Candidates are taken from 14 crystals of space group I-4m2 and calculated one by one with UPET at the PET-OMAD-S level, until one has a maximum zone-centre phonon frequency without LO shift within 20 cm⁻¹ of 328 cm⁻¹. For each candidate, the mean nearest-neighbour distance from earlier calculations is listed below.

| candidate | mean nearest-neighbour distance (Å) |
|---|---|
| Zn2HgTe2Se | 2.59 |
| HfTiO4 | 1.98 |
| Zr2TiMoN4 | 2.17 |
| AlSb2As3 | 2.61 |
| YSnSbS4 | 2.70 |
| PbSb2Te4 | 3.03 |
| Al2InAsP2 | 2.42 |
| In2SnTe4 | 2.91 |
| Al3AsP2 | 2.39 |
| CdPb4Se5 | 2.85 |
| AlGa2In2N5 | 1.99 |
| Ge2Sn3C | 2.45 |
| Al5BiSb4 | 2.68 |
| AlIn2SbP2 | 2.52 |

In earlier results for crystals of space group I-4m2, mean nearest-neighbour distance and maximum zone-centre phonon frequency without LO shift mostly move in opposite directions: a larger mean nearest-neighbour distance means a lower maximum zone-centre phonon frequency without LO shift. This informs which candidate is tried.

First calculated: Zr2TiMoN4, with a maximum zone-centre phonon frequency without LO shift of 584 cm⁻¹.

The value is too high. AlSb2As3, whose mean nearest-neighbour distance is larger at 2.61 Å, is calculated next and gives 330 cm⁻¹.

This crystal is the one that was looked for.